Using VASP with PBEsol, several runs were made to find the pressure at which Al2SbAs (P-4m2) has a lattice parameter c of 5.84 Å, allowing a difference of 0.01 Å. It should be kept in mind that runs are possible only at 0, 1, 2, 3 and 4 GPa.

A first run is made at 4 GPa, and it gives 5.81 Å.

At this stage the value is too low. Since pressure usually shortens the lattice parameters, the search moved to 3 GPa, and the calculation there gave 5.84 Å.

This meets the target of 5.84 Å within the tolerance, and the search ends.